The problem is to find the biaxial strain in the (100) plane at which the volume per atom of TaSe5 (Cmcm) reaches 25.70 Å³, within 0.04 Å³. Calculations with rVV10 in the unnamed plane-wave code are used to answer it. Only the settings -1, -0.5, 0, +0.5 and +1 % may be used for runs. Intermediate values are not accessible.

We begin at −0.5 %, which yields 25.51 Å³. Because stretching a crystal usually gives it more volume, a result that is too low tells us on which side of the current setting to look. The next run uses 0 % and yields 25.70 Å³. The result therefore meets the target within the tolerance. In total, two runs were needed.